Among 10 crystals of space group P3m1 that contain arsenic, one with a band gap within 0.04 eV of 0.38 eV is sought. Calculations with WC in Elk are run for one candidate at a time. All structures were first relaxed with r2SCAN, and these relaxed structures were used here. For each candidate, the table gives the mean atomic mass, which is known beforehand.

\begin{tabular}{lr}
\hline
candidate & mean atomic mass (u) \\
\hline
AlInAsP & 61.9 \\
Al3Sb2As & 66.6 \\
InB2As2P & 52.9 \\
GaB2As2P & 45.4 \\
GaInAs2 & 83.6 \\
Al3SbAs2 & 58.8 \\
AlInAs2 & 72.9 \\
Al3AsP2 & 36.3 \\
In2AsP & 83.9 \\
Al3Bi2As & 95.6 \\
\hline
\end{tabular}

Within crystals of space group P3m1 that contain arsenic, earlier results point to a smaller band gap for those with a higher mean atomic mass, in most cases. This serves as a guide in the search.

For In2AsP, the first candidate, the result is 0.00 eV.

With the result too low, Al3Sb2As follows, having a lower mean atomic mass of 66.6 u. It gives 0.37 eV.

This crystal is the one that was looked for, found after two runs.